The question here is at which strain along [0001] under uniaxial stress the net spin moment per atom of Sc2Fe17C3 (R-3m) reaches 1.31 μB, within 0.01 μB. We answer it with PBEsol calculations in GPAW. The available settings are limited to -1.2, 0, +1.2 and +2.4 %.

The first calculation is done at 0 %. It comes out at 1.29 μB.

Too low so far. To see which way the value moves, we make a second run at +2.4 %, which gives 1.34 μB.

Drawing a straight line through the last two results, we expect the target near +1.0 %. We take the closest available setting, +1.2 %, and get 1.31 μB.

This lies within the tolerance around the target of 1.31 μB, and the search stops after three runs.